### Search for the biaxial strain in the (0001) plane that yields a specified mean nearest-neighbour distance in NbSe2 (CdI2 type)

Runs at different values of the biaxial strain in the (0001) plane were performed with PBE+D3(BJ) in VASP 6.6.1 in order to bring the mean nearest-neighbour distance of NbSe2 (CdI2 type) to 2.5934 Å, within 0.0004 Å. Only the settings -1.5, -1, -0.5 and 0 % could be sampled in the runs.

The initial run is performed at 0 % and gives 2.5965 Å.

It is known that stretching a crystal usually moves its atoms apart. With the value so far too high, -0.5 % was therefore calculated next, giving 2.5935 Å. This is within the tolerance of the target, 2.5934 Å, and the search was ended after two runs.